Our aim is to find the share of As replaced by N at which GaAs (zinc blende) has a shear modulus of 54.58 GPa, within 3.00 GPa. To this end we carry out a series of PET-MAD-S 1.6 calculations in UPET 0.3.1. Here the choice is limited: a run can be performed at 0, 25, 50, 75 and 100 %, and at no other setting.

Starting at 100 %, we obtain 110.23 GPa.

The first run was made at one end of the range of settings, and its value came out too high. Only settings on one side of it are left to try, so we turn next to 50 %, which gives 55.61 GPa. This meets the target of 54.58 GPa within the tolerance, which brings the search to an end.